Which of 14 crystals of space group I4mm has a maximum zone-centre phonon frequency without LO shift of 220.79 cm⁻¹, to within 10.00 cm⁻¹? I answer it with PET-OMat-S in UPET, one candidate after another.

The table below lists the bulk modulus of each candidate from earlier calculations.

| candidate | bulk modulus (GPa) |
|---|---|
| YNbPd | 95 |
| Al6CuRuMo | 104 |
| WMoN2 | 227 |
| YbNi2SiGe | 130 |
| Ti2NbC2N | 266 |
| VW2Si5Ge | 189 |
| NbCrWSi6 | 188 |
| Co3Ni2Pd2 | 182 |
| ZrHfIn6 | 75 |
| NiCu2AuSn2 | 101 |
| InFeMo | 133 |
| LaGaNi2Si | 101 |
| CoNiRu | 187 |
| TaW2Si3Ge3 | 179 |

Earlier results for crystals of space group I4mm show that those with a higher bulk modulus mostly have a higher maximum zone-centre phonon frequency without LO shift, and I use that to guide the choice. The first candidate is WMoN2, with a maximum zone-centre phonon frequency without LO shift of 552.22 cm⁻¹. That is too high, so I take a crystal with a lower bulk modulus next: YNbPd, whose bulk modulus is 95 GPa. It gives 190.09 cm⁻¹. Going by a straight line through the last two results, the target lies near a bulk modulus of 106 GPa. The closest remaining candidate is Al6CuRuMo, at 104 GPa, which gives 335.57 cm⁻¹. The value is too high. Next is NiCu2AuSn2, with a lower bulk modulus of 101 GPa, and it gives 217.24 cm⁻¹. This lies within the tolerance, so the search ends with this crystal after four runs.